Strain along [0001] under uniaxial stress and the volume per atom of ZnHgSeS (R3m)

Calculations with PBEsol in GPAW show at which strain along [0001] under uniaxial stress the volume per atom of ZnHgSeS (R3m) comes to 23.525 Å³, within 0.010 Å³. Only the settings -3.6, -2.4, -1.2 and 0 % are available for runs.

We start at 0 %. The result is 23.770 Å³. A value that is too high calls for a change of setting. Since stretching a crystal usually gives it more volume, the change went toward -1.2 %. This gave 23.687 Å³. The last two runs define a straight line. It meets the target near -3.5 %. The nearest setting we can use is -3.6 %, which gives 23.520 Å³. This meets the target of 23.525 Å³ within the tolerance. The search ends after three runs.